We look for a crystal with a formation energy of -0.457 eV/atom, within 0.100 eV/atom, among 15 crystals that contain zirconium. Candidates are calculated one at a time with r2SCAN+D3(BJ)-ATM, using the unnamed code.

The table below lists the mean nearest-neighbour distance of every candidate, taken from earlier calculations.

| candidate | structure | mean nearest-neighbour distance (Å) |
|---|---|---|
| Zr2AuIrSn2 | R3m | 2.7134 |
| Zr3SnS8 | Imm2 | 2.5596 |
| ZrNb2SnS8 | P3m1 | 2.5201 |
| MgZrTiO5 | Cmc2_1 | 1.9425 |
| Zr4HfO10 | Immm | 2.1935 |
| BaSrZrHfO6 | P4_2/mmc | 2.2456 |
| ZrTi2NbSi6Ge2 | C222 | 2.5790 |
| ZrTiC2 | P4/mmm | 2.2585 |
| Zr2S3O | Pmc2_1 | 2.4112 |
| ZrPtSe2S2 | P2/m | 2.4907 |
| ZrTiSi3Ge | C222 | 2.6102 |
| Li2MgZrO4 | I-4m2 | 2.0916 |
| Zr3N4 | I-43d | 2.0703 |
| ZrHfO4 | Pmmn | 2.0659 |
| ZrHfS4 | P2/m | 2.5455 |

Among crystals that contain zirconium, a larger mean nearest-neighbour distance has mostly gone together with a higher formation energy in earlier results, and the search uses this to choose the next candidate.

The first candidate is Zr2S3O, and its formation energy comes out at -2.204 eV/atom. This is too low, so the next candidate has a larger mean nearest-neighbour distance: ZrTiSi3Ge, whose mean nearest-neighbour distance is 2.6102 Å. It gives -0.503 eV/atom. The result lies within the tolerance, which makes this the crystal the search set out to find.